Which biaxial strain in the (001) plane brings the mean nearest-neighbour distance of BaCaLuAsO6 (P4_2/mmc) to 2.0820 Å, within 0.0010 Å? PBE calculations in VASP give the answer. We can run at -1, 0, +1 and +2 % only.

Starting at 0 % gives 2.0929 Å. Stretching a crystal usually moves its atoms apart. With the current value too high, the next setting is -1 %, which yields 2.0824 Å. That is close enough to the target of 2.0820 Å, and the search stops after two runs.